**Target surface energy among films with (010) faces that contain sulfur**

Which of 8 films with (010) faces that contain sulfur has a surface energy of 0.345 J/m², within 0.008 J/m²? The surface energy is calculated with MACE-MPA-0+D3(BJ) in MACE, one candidate at a time. Each candidate's mean nearest-neighbour distance, taken from earlier calculations, is listed below.

```json
[
  {"candidate": "BaS2(010)", "crystal structure": "C2/c", "film": "7.2 Å", "mean nearest-neighbour distance (Å)": 2.438},
  {"candidate": "CdSbS2Br(010)", "crystal structure": "C2/m", "film": "5.9 Å", "mean nearest-neighbour distance (Å)": 2.568},
  {"candidate": "InS(010)", "crystal structure": "Pnnm", "film": "5.3 Å", "mean nearest-neighbour distance (Å)": 2.740},
  {"candidate": "SrSO3(010)", "crystal structure": "P2_1/m", "film": "10.5 Å", "mean nearest-neighbour distance (Å)": 1.743},
  {"candidate": "Cu2GeS3(010)", "crystal structure": "Cc", "film": "17.0 Å", "mean nearest-neighbour distance (Å)": 2.233},
  {"candidate": "InCuSeS(010)", "crystal structure": "Cc", "film": "8.1 Å", "mean nearest-neighbour distance (Å)": 2.354},
  {"candidate": "Cd4Te2SeS(010)", "crystal structure": "Cm", "film": "11.0 Å", "mean nearest-neighbour distance (Å)": 2.625},
  {"candidate": "BiSI(010)", "crystal structure": "Pnma", "film": "6.2 Å", "mean nearest-neighbour distance (Å)": 2.724}
]
```

For films with (010) faces that contain sulfur, earlier results link a larger mean nearest-neighbour distance mostly to a lower surface energy. The next candidate is picked accordingly. First: SrSO3(010), giving 0.738 J/m². The result is too high. Cd4Te2SeS(010), with the larger mean nearest-neighbour distance of 2.625 Å, follows and gives 0.345 J/m². The answer is Cd4Te2SeS(010), at 0.345 J/m², found in two runs.